At which biaxial strain in the (111) plane does the band gap of SrTiO3 (cubic perovskite) come to 3.840 eV, within 0.005 eV? Calculations with GLLB-SC in GPAW 26.7.0 answer this. For the crystal structures, a prior relaxation with PBE was used. Results are available for -1, 0, +1 and +2 %, and nowhere in between.

First, at 0 %: 3.827 eV. The value is below the target. With only one run, the direction is not yet known, so +1 % is tried next and gives 3.734 eV. Moving in this direction took the value further from the target, so the next run switches sides to −1 %. It gives 3.840 eV. With the target of 3.840 eV met within the tolerance, the search ends.

Below is a record of each run described so far, listed in the order in which it was carried out.

```
strain (%)  band gap (eV)
0                   3.827
1                   3.734
−1                  3.840
```